Task: among 11 crystals of space group P4/nmm, find one with a Young's modulus of 51.39 GPa, within 9.00 GPa. Each candidate is calculated in turn with SevenNet-0 in SevenNet. Earlier calculations provide the formation energy. The table shows it for each candidate.

```
candidate	formation energy (eV/atom)
BaZnNF	-1.500
NbWC	-0.394
CoNiCu4Ag2	0.208
BaSrHfTiO6	-3.266
MgHgBi	-0.109
Hf2Cu3	-0.140
YScN2	-1.797
InAuSn	-0.215
ZrNbN2	-1.348
InAuBi	-0.143
SrAgSCl	-1.405
```

The rule for crystals of space group P4/nmm is simple. A higher formation energy mostly comes with a lower Young's modulus. So formation energy guides the search.

The first candidate is SrAgSCl. Its Young's modulus comes out as 22.46 GPa. That is too low. So a crystal with a lower formation energy is next: YScN2, with −1.797 eV/atom. It gives 255.23 GPa. The last two results give a straight line. The target lies at a formation energy of about −1.454 eV/atom. Of the candidates left, BaZnNF is closest (−1.500 eV/atom). It gives 51.51 GPa. This is the crystal we were looking for.